### Matching a wanted density among crystals of three elements

Among 13 crystals of three elements, one is sought whose density is 3.16 g/cm³, within 0.20 g/cm³. Each candidate is calculated in turn, using MACE-MPA-0+D3(BJ) in MACE. The table below lists the mean atomic mass of each candidate. These values are already known.

| candidate | structure | mean atomic mass (u) |
|---|---|---|
| Bi3AsSe6 | Cm | 117.57 |
| Ba3SbN | Pm-3m | 109.55 |
| Al5As3P2 | R3m | 42.16 |
| Zr3TiO8 | C222 | 37.46 |
| ScAlN2 | I4_1/amd | 24.99 |
| GaAlN2 | Pm | 31.18 |
| InAuF4 | Cmmm | 64.63 |
| Zn4SeS3 | Cm | 54.58 |
| LaSbO4 | Pbcn | 54.11 |
| Sc3Ga5N8 | I-4m2 | 37.22 |
| HfSn2O6 | I4/mmm | 56.88 |
| Si3As2O9 | P6_3/m | 27.01 |
| In2SeS | P2_1/m | 85.17 |

For crystals of three elements, a higher mean atomic mass mostly goes with a higher density. The search uses this as a guide.

HfSn2O6 is the first candidate. Its density is 8.73 g/cm³. The value is too high. So the search moves to a lower mean atomic mass. The next candidate is Si3As2O9 (27.01 u), which gives 3.25 g/cm³. So this crystal meets the target of 3.16 g/cm³. The search stops.